Which of 9 crystals of space group C2/m that contain tungsten has a Young's modulus of 118 GPa, within 6 GPa, is determined by calculating the Young's modulus of one candidate at a time with SevenNet-l3i5 in SevenNet 0.13.0. The table below lists the mean nearest-neighbour distance of each candidate, taken from earlier calculations.

| candidate | mean nearest-neighbour distance (Å) |
|---|---|
| W2Mo5 | 2.727 |
| Zr2Nb2ReW | 2.882 |
| TiTa2CrW2 | 2.709 |
| NbVW2 | 2.688 |
| TaW3Si6Ge2 | 2.649 |
| Zr2Cr2ReW | 2.715 |
| CrWSi4 | 2.533 |
| TaGa6W | 2.674 |
| NbW3Si6Ge2 | 2.643 |

For crystals of space group C2/m that contain tungsten, earlier results indicate that the Young's modulus is mostly lower where the mean nearest-neighbour distance is larger. This trend is used to select the next candidate.

1. The search begins with TiTa2CrW2, which gives 159 GPa.
2. As the result lies above the target, W2Mo5 is chosen next for its larger mean nearest-neighbour distance of 2.727 Å. It yields 155 GPa.
3. The result is too high. The next candidate therefore has a larger mean nearest-neighbour distance: Zr2Nb2ReW, at 2.882 Å, which gives 120 GPa.

The value is within the tolerance of the target, so this is the crystal that was looked for, and three runs were needed.